Finding the biaxial strain in the (001) plane that gives Cd4Te2SeS (Pm) a chosen in-plane stress

We want to find the biaxial strain in the (001) plane at which Cd4Te2SeS (Pm) has an in-plane stress of -0.76 GPa, give or take 0.20 GPa. To get there we run PBEsol calculations in VASP 6.6.1. The list of possible settings is short: -2.4, -1.2, +1.2 and +2.4 %. Nothing outside that list can be run.

A first run at -2.4 % gives -1.56 GPa. The result is too low. It helps to recall that more stretching needs more tensile stress. Following that, we try +1.2 %, which gives 0.77 GPa.

A straight line through the two most recent points crosses the target at about -1.2 %. Running at the nearest setting, -1.2 %, gives -0.79 GPa. That is within the tolerance of the target, so the search ends here.